Target: a shear modulus of 55.4 GPa, tolerance 2.0 GPa, among 11 crystals of space group Cmmm that contain nitrogen. The calculations use PET-OMat-S in UPET 0.3.1 and treat one candidate at a time. Earlier calculations supply the formation energies listed here for all candidates.

| candidate | formation energy (eV/atom) |
|---|---|
| Sc4AlGaN6 | -1.4508 |
| Hf2TiTaN4 | -1.5765 |
| ZrTi2N3 | -1.7346 |
| YSc2AlN4 | -1.6190 |
| YScGaN3 | -1.1314 |
| TiCrN | -0.8993 |
| NbBrN | -0.5757 |
| HfTi2CrN4 | -1.4308 |
| Hf3MoN4 | -1.4398 |
| YZr2InN4 | -1.1869 |
| Sc2GaInN4 | -0.8643 |

The choice follows a trend seen in earlier results for crystals of space group Cmmm that contain nitrogen. Those with a higher formation energy mostly have a lower shear modulus.

The search begins with Hf3MoN4, whose shear modulus is 116.9 GPa. The value is too high. Next comes NbBrN, with a higher formation energy of -0.5757 eV/atom, and it gives 56.4 GPa. The candidate NbBrN meets the target with 56.4 GPa, after two runs.